## Matching a target transverse speed of sound within a set of crystals of four elements

A search is made among 14 crystals of four elements for a transverse speed of sound of 2.157 km/s, within 0.070 km/s. One candidate at a time is calculated, with PET-MAD-S 1.6 in UPET.

The candidates and their volume per atom, taken from earlier calculations:

```
candidate,volume per atom (Å³)
MgZn2SeS2 (Imm2),21.6
GaInBSb3 (Imm2),26.7
ScTaInC (P3m1),16.7
Zr4Te3SeS4 (R3m),27.9
Ba2Ag2BiAs (P-3m1),30.6
Ba2YScSe5 (Cmc2_1),29.9
Al4Ga4Sb7As (R3m),28.4
In2BAsP2 (Cm),20.9
Mg2CdHg2Te5 (C222),34.7
Pd3PtSi2Ge2 (Pm),15.6
GaIn3SbP3 (R3m),26.4
Ba2VInO6 (P4/mmm),13.6
Mg2ZnC3N6 (C2/m),10.8
Sc3AlIn2N6 (P3m1),14.1
```

The choice was guided by earlier results for crystals of four elements: where the volume per atom is larger, the transverse speed of sound is mostly lower. The first candidate is MgZn2SeS2, with a transverse speed of sound of 2.680 km/s. The value lies above the target. A larger volume per atom is therefore sought, and Zr4Te3SeS4, at 27.9 Å³, gives 2.171 km/s. The target of 2.157 km/s is met by this crystal. The search is complete after two runs.